The question was what biaxial strain in the (0001) plane brings the volume per atom of SrGaSnH (P3m1) to 21.70 Å³, give or take 0.03 Å³. I searched for the answer with PBEsol in VASP. Any run I do has to be at one of -0.8, 0, +0.8 and +1.6 %, as no other settings are possible.

I started at 0 % and got 21.28 Å³. The value so far was too low. Since stretching a crystal usually gives it more volume, I knew which side to go to, and the next run at +0.8 % gave 21.49 Å³. From a linear estimate based on the last two results, the target should lie near +1.60 %. I ran the closest available setting, +1.6 %, and got 21.71 Å³. Close enough to the target, so I stopped here.

The table below collects the runs described above, in the order in which I made them.

| strain (%) | volume per atom (Å³) |
|---|---|
| 0 | 21.28 |
| 0.8 | 21.49 |
| 1.6 | 21.71 |